At what pressure does the density of W (bcc) reach 18.818 g/cm³, to within 0.020 g/cm³? This question is addressed here by calculations with revPBE in SIESTA. The set of settings at which calculations were possible is limited to 0, 2, 4 and 6 GPa.

The search begins at 0 GPa, where the value obtained is 18.678 g/cm³. The value obtained so far is too low. Since pressure raises the density, the next run uses 2 GPa, which gives 18.809 g/cm³. The target is thus reached within the tolerance, and the search ends here.